We want to find the strain along [010] under uniaxial stress at which Ge2TeS (Cm) has a volume per atom of 23.02 Å³, within 0.02 Å³. The runs are done with PET-OMAD-S in UPET 0.3.1. Keep in mind that calculations are available only at -4.5, -3, -1.5 and 0 %, so the answer has to be one of these settings.

We start at 0 % and obtain 23.05 Å³.

So far the result is too high. Recall that stretching a crystal usually gives it more volume. Following that, we try -1.5 % next and obtain 22.97 Å³. No setting meets the tolerance. The target of 23.02 Å³ lies between the results for -1.5 % and 0 %, which are neighbouring settings, but neither result is close enough. The closer of the two is 0 %, with 23.05 Å³. A straight line between the two results reaches 23.02 Å³ at about -0.6 %.